The aim is to find the share of Co replaced by Ir that brings the volume per atom of Co2W (cubic Laves) to 13.03 Å³, within 0.20 Å³. Each run is a PET-OMat-S calculation in UPET 0.3.1. For reference, the available settings are 0, 25, 50, 75 and 100 %, and no others.

At 100 %, the first calculation yields 15.69 Å³. A value above the target at the outermost setting leaves settings on one side only. The next, 75 %, yields 14.74 Å³.

From the last two runs, a linear estimate gives roughly 30 %. The next run is at 25 %, the nearest available setting, with a result of 12.92 Å³. This falls within the tolerance, so the search is complete.